The question is which biaxial strain in the (0001) plane brings the mean nearest-neighbour distance of TaN (P-62m) to 2.045 Å, within 0.002 Å. Runs with PBEsol in VASP are used to find it. Each calculation must use one of the settings -3, -2, -1 and 0 %. Settings outside this list are not available.

At 0 %, the result is 2.078 Å. The last result was too high. The correction follows from the fact that stretching a crystal usually moves its atoms apart. The next run was made at -2 %. This gave 2.055 Å. A linear estimate puts the target at roughly -2.9 %. The nearest setting, -3 %, gives 2.045 Å. This result lies within the tolerance, so the search ends here.